The share of Si replaced by Sn is sought at which Si5Ge3 (Cm) has a lattice parameter c of 7.6184 Å within 0.0400 Å. Each run is a PBEsol calculation in VASP 6.6.1. Runs can be performed at 0, 40, 60, 80 and 100 % and at no other setting.

At 0 %, the first result is 6.7488 Å.

The first run used an extreme setting and gave a value that is too low, which leaves settings on one side only. The next is 40 %, giving 7.1082 Å.

A straight line through the last two runs reaches the target at about 97 %. The nearest available setting, 100 %, gives 7.6233 Å.

The result is within the tolerance, so the search stops here, after three runs.